**Adjusting the pressure until ZnSnO2 (P4mm) has the required mean nearest-neighbour distance**

Which pressure puts the mean nearest-neighbour distance of ZnSnO2 (P4mm) at 2.1151 Å, within 0.0006 Å? Calculations with PBE+D3 in SIESTA settle it. Runs are only available at 0, 1, 2 and 4 GPa.

I started at 0 GPa and got 2.1274 Å. Since pressure usually brings the atoms closer together and the value so far is too high, 2 GPa is the next setting to try. It gives 2.1210 Å.

A linear estimate from the last two runs points to about 3.8 GPa, so I ran the nearest setting, 4 GPa: 2.1152 Å. Close enough to 2.1151 Å, so that ends the search after three runs.